The question here is which of 9 films with (001) faces has an electron affinity of 1.777 eV, within 0.100 eV. We calculate the electron affinity one candidate at a time with PBEsol in Quantum ESPRESSO 7.5. Earlier calculations give us the band gap of every candidate, as listed here:

```
candidate	crystal structure	film	band gap (eV)
ZrS2(001)	P2_1/c	9.3 Å	1.025
Sr2NF(001)	–	13 Å, F at the surface	1.001
MgC2(001)	I4/mmm	8.4 Å	2.317
ZrHfO4(001)	P2/c	7.9 Å	3.479
NaClO3(001)	P2_1/m	12.4 Å	4.985
ZnSn2O5(001)	Cmcm	15.4 Å	0.787
BeO(001)	P4_2/mnm	12.1 Å	5.518
PbSO3(001)	Pnma	13.5 Å	3.480
Al2O3(001)	C2/m	21.9 Å	2.870
```

To choose the next candidate, we lean on earlier results for films with (001) faces, which show that those with a larger band gap mostly have a smaller electron affinity. Our first choice is ZnSn2O5(001), and we get 5.714 eV. The result exceeds the target. The next choice, BeO(001), has a larger band gap of 5.518 eV and gives 1.515 eV. A straight line through the last two results puts the target at a band gap of about 5.223 eV. Of the crystals left, NaClO3(001) comes closest with 4.985 eV, and it gives 1.755 eV. This result is close enough to 1.777 eV, which makes it the crystal we were after.